**The shear modulus across crystals with the zinc-blende structure: a search for a set value**

This search looks for a crystal with a shear modulus of 120.35 GPa, within 4.00 GPa, among 11 crystals with the zinc-blende structure. Each candidate is calculated separately with AM05 as implemented in VASP 6.6.1. The candidates and their mean nearest-neighbour distance, known from earlier calculations, are as follows.

```
candidate,mean nearest-neighbour distance (Å)
CdS,2.5353
InN,2.1613
BeS,2.0998
CdTe,2.8236
CdSe,2.6468
SiC,1.8862
GaSb,2.6529
HgSe,2.6712
AlN,1.8954
BSb,2.2657
CuSe,2.3447
```

Among crystals with the zinc-blende structure, a larger mean nearest-neighbour distance has in earlier results mostly gone with a lower shear modulus, and the choice is made accordingly. The first candidate is CdTe, with a calculated shear modulus of 14.44 GPa. The result is too low. The next candidate therefore has a smaller mean nearest-neighbour distance: InN, at 2.1613 Å, which gives 53.79 GPa. This is below the target, so a crystal with a smaller mean nearest-neighbour distance is taken next: SiC, with a mean nearest-neighbour distance of 1.8862 Å. It gives 185.32 GPa. Joining the two latest results by a straight line gives a mean nearest-neighbour distance of roughly 2.0221 Å for the target. Among those left, BeS, with 2.0998 Å, lies nearest. Its result is 65.98 GPa. The last two results, taken on a straight line, reach the target at a mean nearest-neighbour distance of approximately 2.0025 Å. The candidate closest to this value is AlN (1.8954 Å), for which the result is 119.46 GPa. AlN meets the target with 119.46 GPa, after five runs.